One at a time, candidates from 9 crystals of space group P4/mmm that contain platinum are calculated with SevenNet-l3i5 in SevenNet, until one shows a transverse speed of sound of 2.182 km/s within 0.040 km/s. Earlier calculations give the mean nearest-neighbour distance of each candidate, as listed below.

```
candidate  mean nearest-neighbour distance (Å)
Co2Ni5Pt                                 2.499
Fe7Pd6Pt                                 2.664
AgPt                                     2.812
MnPt                                     2.722
Y2ZnPt                                   3.056
Co2NiPt                                  2.531
CoNi6Pt                                  2.489
NiPt2Sn                                  2.806
CoNiPt4                                  2.598
```

Earlier results for crystals of space group P4/mmm that contain platinum show that those with a larger mean nearest-neighbour distance mostly have a lower transverse speed of sound. This guides the choice of the next candidate.

Starting with Co2Ni5Pt, the transverse speed of sound comes out at 2.962 km/s.

The result is above the target. The next candidate, NiPt2Sn, has a larger mean nearest-neighbour distance of 2.806 Å and gives 1.834 km/s.

A straight line through the last two results puts the target at a mean nearest-neighbour distance of about 2.711 Å. Among the crystals left, MnPt comes nearest, at 2.722 Å, and gives 1.914 km/s.

That is too low, so a crystal with a smaller mean nearest-neighbour distance comes next: CoNiPt4, whose mean nearest-neighbour distance is 2.598 Å. It gives 2.167 km/s.

This crystal is the one that was looked for, so the search ends after four runs.